Search over the biaxial strain in the (0001) plane for CsMgCl3 (P6_3/mmc), target minimum direct gap 5.715 eV, tolerance 0.010 eV. Method revTPSS, program VASP 6.6.1. Runs can be set up at -4.5, -3, -1.5 and 0 %. Intermediate settings are not possible.

At 0 % the first run gives 5.582 eV.

The starting setting was the end of the available range, and its value was too low. The search can move in one direction only. Next: -3 %, giving 5.717 eV.

That meets the target 5.715 eV within tolerance. Search stopped after two runs.